Our target is a density of 5.745 g/cm³ for ZnCd3Te4 (P-43m), with a tolerance of 0.010 g/cm³. The quantity to vary is the share of Te replaced by Se. Calculations are done with r2SCAN+D3(BJ) in the unnamed plane-wave code. The calculations are limited to the settings 0, 25, 50, 75 and 100 %.

Step 1: run at 0 %. The value is 5.766 g/cm³. The first setting lies at the end of the range. Its value is too high. So the search continues on the one side that is left, with 50 %. This gives 5.699 g/cm³. A straight line through the last two runs reaches the target at about 16 %. The nearest available setting is 25 %. It gives 5.739 g/cm³. The result agrees with the target 5.745 g/cm³ within the tolerance. We stop after three runs.